Among 9 crystals of space group P3m1 that contain arsenic, the one with a mean nearest-neighbour distance of 2.61 Å, within 0.03 Å, is sought. The mean nearest-neighbour distance is calculated for one candidate at a time, with PET-MAD-S 1.6 in UPET.

The candidates are listed below, with their known mean atomic mass.

| candidate | mean atomic mass (u) |
|---|---|
| GaB2As3 | 53 |
| In3SbAs2 | 103 |
| Ga4AsP3 | 56 |
| Ca2AsI | 70 |
| Ga2InAsP2 | 65 |
| Al4Sb2AsP | 57 |
| AlIn5As6 | 88 |
| Ga3In3As2N4 | 63 |
| BaSrCdAs2 | 97 |

The choice is guided by earlier results for crystals of space group P3m1 that contain arsenic. In these, a higher mean atomic mass mostly went with a larger mean nearest-neighbour distance.

The search begins with GaB2As3. It gives 2.13 Å.

Too low a value is found. Next comes AlIn5As6, whose mean atomic mass is higher, at 88 u. The result is 2.59 Å.

This crystal meets the requirement. The search is finished after two runs.